We want to find the strain along [100] under uniaxial stress at which AlClO (Pmmn) has a volume per atom of 15.36 Å³, give or take 0.01 Å³. To get there we run MACE-MPA-0+D3(BJ) calculations in MACE. Keep in mind that runs are possible only at -2, -1, 0, +1 and +2 %, and at no other setting.

The first run is at 0 %, and it gives 15.49 Å³.

The value so far is too high. We know that stretching a crystal usually gives it more volume, so the next setting should be on the side this points to. That is -1 %, and it gives 15.42 Å³.

A straight line through the two most recent points crosses the target at about -1.9 %. Running at the nearest setting, -2 %, gives 15.36 Å³.

That is within the tolerance, and the search stops after three runs.